The aim is to find which of 13 crystals of space group R3m has a mean nearest-neighbour distance of 3.0076 Å, to within 0.0400 Å. The mean nearest-neighbour distance is calculated for one candidate at a time with PBE in VASP.

For each candidate, the mean atomic mass is known in advance:

| candidate | mean atomic mass (u) |
|---|---|
| Mg3HgTe4 | 98 |
| Al4GaN5 | 25 |
| NbC | 52 |
| Ga3B2Sb2P3 | 57 |
| ZnAlInS4 | 48 |
| B2AsN | 28 |
| Li4Y3GaSe8 | 62 |
| SnPbTeS | 121 |
| MgZn6Se7 | 69 |
| Si9Sn5 | 60 |
| Al5As3P2 | 42 |
| CaSnO2 | 48 |
| TaNb2WGe4 | 105 |

Candidates are picked using a trend seen in earlier results for crystals of space group R3m, where a higher mean atomic mass mostly goes with a larger mean nearest-neighbour distance.

First, TaNb2WGe4 is calculated: 2.5869 Å.

The value is below the target. The next candidate has a higher mean atomic mass: SnPbTeS, at 121 u, which gives 3.0210 Å.

This is the crystal being sought, so the search ends here.